Calculations with optB86b-vdW in VASP were run on one candidate at a time to find which of 15 crystals of space group R-3m had a minimum direct gap of 1.569 eV, within 0.100 eV.

Earlier calculations had already given volume per atom for every candidate. These values are listed below.

| candidate | volume per atom (Å³) |
|---|---|
| CdCN2 | 13.298 |
| Bi3SbS6 | 25.602 |
| B | 7.247 |
| Bi3SbTe6 | 34.090 |
| InAgO2 | 14.940 |
| GaInN2 | 11.169 |
| NaHF2 | 11.878 |
| GeBi2Te4 | 32.449 |
| GaAlN2 | 8.950 |
| ScGaN2 | 10.446 |
| Sc3AlN4 | 10.605 |
| GeC | 12.738 |
| ZrHfO4 | 10.867 |
| ScInN2 | 12.061 |
| BaSrTe2 | 39.651 |

The choice was guided by earlier results for crystals of space group R-3m: in most of them, a larger volume per atom came with a smaller minimum direct gap.

The search began with GaAlN2, whose minimum direct gap came out as 2.742 eV. The value was too high. The search moved to a larger volume per atom with InAgO2 (14.940 Å³), which gave 0.991 eV. A straight line through the last two results put the target at a volume per atom of about 12.963 Å³. Of the remaining candidates, GeC came nearest, with 12.738 Å³, and it gave 1.500 eV. With a result within the tolerance around the target of 1.569 eV, this crystal was taken as the match after three runs.